### Which of the crystals that contain selenium has the density I was after

I searched 12 crystals that contain selenium for a density of 6.442 g/cm³, with a tolerance of 0.100 g/cm³, calculating one candidate at a time with SevenNet-l3i5+D3(BJ) in SevenNet.

For each candidate I already had the mean atomic mass, shown in this table.

| candidate | mean atomic mass (u) |
|---|---|
| LiGaSeS (I2_12_12_1) | 47 |
| MgCd3Te2Se2 (P3m1) | 97 |
| K2Li2GeSe4 (Fddd) | 53 |
| W4Se7S (Cm) | 110 |
| Hf4SeS7 (P3m1) | 85 |
| Bi2Sb2Te3Se3 (C2/m) | 128 |
| Sb2TeSe2 (R-3m) | 106 |
| GaAuTeSe (I2_12_12_1) | 118 |
| In2Cu2Se3S (C2) | 78 |
| Sr4Se3S (Pm-3m) | 77 |
| MgZnSe2 (P3m1) | 62 |
| TiSnSe4 (P3m1) | 80 |

Earlier results for crystals that contain selenium suggest that the density is mostly higher when the mean atomic mass is higher. That guided my choice.

For LiGaSeS, my first candidate, the density is 3.718 g/cm³. The value is too low, so TiSnSe4 is tried next for its higher mean atomic mass of 80 u. It gives 5.661 g/cm³. Linearly, the last two results point to a mean atomic mass of about 93 u. The nearest remaining crystal is MgCd3Te2Se2 with 97 u. It comes out at 5.153 g/cm³. That result for MgCd3Te2Se2 goes against the trend, so the mean atomic mass alone doesn't decide it. I continued from this point. To bring the value up, GaAuTeSe is chosen for its higher mean atomic mass (118 u). Result: 7.143 g/cm³. The straight line through the last two points hits the target around a mean atomic mass of 111 u. W4Se7S is closest among the rest, with 110 u, and gives 9.427 g/cm³. That result for W4Se7S goes against the trend, so the mean atomic mass alone doesn't decide it. I continued from this point. Since the value is too high, the next choice is Sb2TeSe2, whose mean atomic mass is lower at 106 u. The result is 6.361 g/cm³. So this is the crystal I was looking for.